The aim of this search is to find which of 10 rhenium-doped crystals has a substitution energy of 0.6 eV, within 0.1 eV. The substitution energy is calculated with PBEsol in VASP 6.6.1 for one candidate at a time.

Earlier calculations give the change in volume per atom for each candidate, as shown in the following table.

```
candidate  crystal structure                      defect  change in volume (%)
NbSi2                 I4/mmm  Re-doped, cell of 27 atoms                 -1.49
NiO                     R-3m  Re-doped, cell of 28 atoms                  3.03
Cu2ZnSnS4                I-4  Re-doped, cell of 32 atoms                  2.54
AlRu2Mo              Heusler  Re-doped, cell of 32 atoms                 -0.10
WMoSi4                    P2  Re-doped, cell of 36 atoms                 -0.11
CoWP                    Pnma  Re-doped, cell of 24 atoms                 -0.26
CrSi2                 P6_222  Re-doped, cell of 27 atoms                  1.56
MoSiGe                  I4mm  Re-doped, cell of 27 atoms                 -0.21
HfMo2            cubic Laves  Re-doped, cell of 24 atoms                 -0.15
SrCaOsH6               F-43m  Re-doped, cell of 36 atoms                  0.90
```

Among rhenium-doped crystals, earlier results show that those with a larger change in volume per atom mostly also have a higher substitution energy. This trend guided the choice of candidates. The first candidate is Re-doped Cu2ZnSnS4, and its substitution energy comes out as 3.2 eV. This is too high, so a crystal with a smaller change in volume per atom is tried next: Re-doped CoWP, whose change in volume per atom is -0.26 %. It gives 0.3 eV. By a linear estimate from the last two runs, the target lies at a change in volume per atom of about 0.03 %. The calculation for the nearest remaining candidate, Re-doped AlRu2Mo with -0.10 %, gives 0.8 eV. Since the result lies above the target, the next candidate should have a smaller change in volume per atom. This is Re-doped MoSiGe, with -0.21 %, and its calculation gives 0.7 eV. With this result the search is complete: this crystal is the one that was looked for, and it took four runs to find it.